At what share of Te replaced by Se does the mean nearest-neighbour distance of WMoTe4 (single layer) come to 2.616 Å (within 0.020 Å)? To find out, we ran PBEsol calculations in GPAW. Only a fixed set of settings is available for runs, namely 0, 12.5, 62.5, 87.5 and 100 %.

At 100 %, the first calculation gives 2.529 Å. With the first run at one end of the range and its value too low, the remaining choices all lie on one side. Running 62.5 % gives 2.578 Å.

A linear estimate from the last two runs gives about 33 %. The nearest setting we can use is 12.5 %, and it gives 2.661 Å. The search ends without a match. The target of 2.616 Å lies between the results for 12.5 % and 62.5 %, which are neighbouring settings, but neither result is within the tolerance. The closest is 62.5 % with 2.578 Å. A straight line between the two results would reach the target at about 40 %.

Below is the complete run log for this search, in the order the runs were made.

| share replaced (%) | mean nearest-neighbour distance (Å) |
|---|---|
| 100 | 2.529 |
| 62.5 | 2.578 |
| 12.5 | 2.661 |